## Selecting among crystals of space group Pm-3m that contain selenium a crystal with a chosen density

This section shows how to search a set of 14 crystals of space group Pm-3m that contain selenium for a density of 4.127 g/cm³, within 0.100 g/cm³. The density of each candidate is calculated in turn with SevenNet-0 in SevenNet 0.13.0.

For every candidate the mean atomic mass is already known, as listed in the following table.

```
candidate  mean atomic mass (u)
Pb4SeS3                     125
Ge4Te3Se                     94
Sn4SeS3                      81
Sn4Se3S                      93
Ca3SnSe                      64
CaMg3Se4                     54
MgZn3Se4                     67
Mg3ZnSe4                     57
Sr4Te3Se                    102
Pb4Se3S                     137
Ca3MgSe4                     58
Ca4Te3Se                     78
Ca3ZnSe4                     63
Zn4Te3Se                     90
```

Earlier results for crystals of space group Pm-3m that contain selenium show that those with a higher mean atomic mass mostly have a higher density. We use this trend to guide our choice.

To begin with, we calculate Ca3MgSe4 and find a density of 3.802 g/cm³.

Since the value is too low, the next candidate should have a higher mean atomic mass. We take Ca3SnSe (64 u) and find 3.314 g/cm³.

The value for Ca3SnSe lies further from the target than before, so the mean atomic mass cannot be the only consideration. We nevertheless continue with the search. We are below the target, so we look for a higher mean atomic mass. The choice falls on Ca4Te3Se, with 78 u, which gives 4.111 g/cm³.

This crystal meets the target within the tolerance, which concludes the search.